Task: find which of 11 crystals that contain aluminium had a minimum direct gap of 3.67 eV, within 0.10 eV. The minimum direct gap was calculated with LAK in VASP, one candidate at a time. Known from previous calculations, the formation energy of the candidates was as follows.

\begin{tabular}{lrr}
\hline
candidate & structure & formation energy (eV/atom) \\
\hline
ScAl2GaO6 & P-3m1 & -3.16 \\
MgAl2C2 & P-3m1 & -0.18 \\
AlBSbP & P3m1 & -0.15 \\
AlGaInP3 & P3m1 & -0.57 \\
Al3BN4 & P3m1 & -1.29 \\
ScAl2N3 & Immm & -1.49 \\
AlBAsN & R3m & -0.63 \\
AlIn4Sb5 & R3m & -0.30 \\
Al5BP6 & P3m1 & -0.55 \\
La2ScAlO6 & P4/mmm & -3.67 \\
Al3InAs2P2 & Pm & -0.60 \\
\hline
\end{tabular}

Among crystals that contain aluminium, a higher formation energy had mostly gone with a smaller minimum direct gap in earlier results. The search was steered by this.

First candidate: Al3BN4. Its minimum direct gap came out as 5.10 eV.

Result too high. Moved to a higher formation energy with MgAl2C2 (-0.18 eV/atom): 3.68 eV.

That matched the target of 3.67 eV within the tolerance, and the search among crystals stopped here.